### Selection of a crystal by band gap from crystals of space group I-4

Among 9 crystals of space group I-4, we search for one with a band gap of 3.86 eV, within 0.10 eV. Candidates are calculated one at a time with evGW0@r2SCAN in VASP 6.6.1. All structures had been relaxed with r2SCAN before these calculations.

Known values of the mean atomic mass for the candidates:

| candidate | mean atomic mass (u) |
|---|---|
| Sc2AlGaN4 | 30.3 |
| InCu2BTe4 | 95.4 |
| Cu2ZnSnS4 | 54.9 |
| Al4SeC2S | 30.4 |
| TlCu2BSe4 | 82.3 |
| InCu2BS4 | 47.6 |
| GaCu2BSe4 | 65.4 |
| AlCu2BSe4 | 60.1 |
| InCu2BSe4 | 71.1 |

For crystals of space group I-4, earlier results show that a higher mean atomic mass mostly goes with a smaller band gap, and the choice of candidates follows this.

First, TlCu2BSe4 is calculated: 0.49 eV. The value is below the target. A candidate with a lower mean atomic mass, Sc2AlGaN4 at 30.3 u, gives 4.15 eV. A linear estimate from the last two results gives a mean atomic mass of about 34.4 u. The closest remaining candidate, Al4SeC2S at 30.4 u, yields 2.57 eV. The search closes without a hit. Its rule and the data so far call for a mean atomic mass in the range 30.3 u to 30.4 u to reach 3.86 eV. No untried candidate lies in that range. The best result, from three runs, was 4.15 eV for Sc2AlGaN4.